The question is at which pressure the lattice parameter a of Nb2VSi5Ge (I4mm) reaches 3.186 Å, within 0.003 Å, and LDA calculations in VASP are used to find it. Only 0, 3, 6 and 9 GPa are available as settings for the runs.

A first calculation at 0 GPa comes out at 3.223 Å. Because pressure usually shortens the lattice parameters, a result that is too high points toward 3 GPa. Running that setting gives 3.204 Å. Following a linear estimate based on the last two runs, the target lies near 5.8 GPa. The nearest available choice, 6 GPa, gives 3.186 Å. That meets the target within the tolerance, so we can stop here.